At which strain along a shortest lattice vector under uniaxial stress does the electron affinity of BiSb5Te6Se3 (single layer) reach 4.37 eV, to within 0.01 eV? Calculations with PBEsol in GPAW are used to find out. A run may be requested at -1.5, -0.75, 0, +0.75 and +1.5 %, but not at any other setting.

The first run, at 0 %, gives 4.42 eV. The result exceeds the target, but it does not tell us which way to go. A second run at +0.75 % gives 4.47 eV. A straight line through the last two runs reaches the target at about -0.75 %. The nearest available setting is -0.75 %, which gives 4.37 eV. That is close enough to the target to count, and the search ends here.